### A search through crystals of three elements for a wanted value of minimum direct gap

The task is to find, among 11 crystals of three elements, one whose minimum direct gap is 3.45 eV to within 0.20 eV. Each candidate is calculated in turn with r2SCAN in VASP 6.6.1. The crystal structures used here had been relaxed beforehand with PBEsol.

The mean atomic mass is already known for every candidate, as listed below.

```
candidate,mean atomic mass (u)
MgSiN2 (I-42d),20
Mg3Cd2O5 (I-4m2),38
YAlO3 (cubic perovskite),33
GaAlP2 (R3m),40
Na2Li3F5 (I4/mmm),16
Hf3Sn3N8 (R-3m),72
ScAl5N6 (P3m1),22
GaInAs2 (Pm),84
ZrSiO4 (I4_1/amd),31
GaIn3P4 (R3m),67
LaAlO3 (P3m1),43
```

For crystals of three elements, earlier results suggest that the minimum direct gap tends to be smaller when the mean atomic mass is higher. We let this guide the search.

The first candidate is Hf3Sn3N8, and its minimum direct gap comes out as 2.38 eV.

The result is below the target. The next candidate should have a lower mean atomic mass, so we take LaAlO3 (43 u) and obtain 3.36 eV.

Since this crystal meets the target, the search is finished after two runs.